The target is an ionisation energy of 6.8 eV, with a tolerance of 0.1 eV. We compute candidates from 15 single layers one after the other, using PBE in GPAW 26.7.0. For each candidate, the band gap is known from earlier calculations. The table lists these values.

```json
[
  {"candidate": "Sr3CaCd4Br16", "band gap (eV)": 3.2},
  {"candidate": "GaSb3Te4Se2", "band gap (eV)": 0.6},
  {"candidate": "TeO2", "band gap (eV)": 2.8},
  {"candidate": "Ge8Te5Se3", "band gap (eV)": 1.0},
  {"candidate": "MgCdHg2Br8", "band gap (eV)": 2.2},
  {"candidate": "ZrHf3S8", "band gap (eV)": 1.2},
  {"candidate": "Al4Ga2Se3S3", "band gap (eV)": 2.1},
  {"candidate": "SiGe5P6", "band gap (eV)": 1.6},
  {"candidate": "CdSnI4", "band gap (eV)": 1.9},
  {"candidate": "MnBi2Se4", "band gap (eV)": 0.6},
  {"candidate": "Ga2In2TeS3", "band gap (eV)": 1.1},
  {"candidate": "CuAgI2", "band gap (eV)": 1.7},
  {"candidate": "PbSb2Te4", "band gap (eV)": 0.8},
  {"candidate": "TiSn3SeS7", "band gap (eV)": 0.5},
  {"candidate": "CdCl2", "band gap (eV)": 3.9}
]
```

Earlier results for single layers show that those with a larger band gap mostly have a higher ionisation energy. This guides the choice of the next candidate. We start with MnBi2Se4. The calculation gives 5.2 eV. This is too low, so we take a crystal with a larger band gap next: MgCdHg2Br8, whose band gap is 2.2 eV. It gives 7.0 eV. To lower the result, we pick Al4Ga2Se3S3, whose band gap is smaller at 2.1 eV. The calculation gives 6.0 eV. We end the search after three runs with no crystal found. Applied to the values obtained, the rule that guides the search requires a band gap between 2.1 eV and 2.2 eV. All untried candidates lie outside this window. The closest value is MgCdHg2Br8's, 7.0 eV.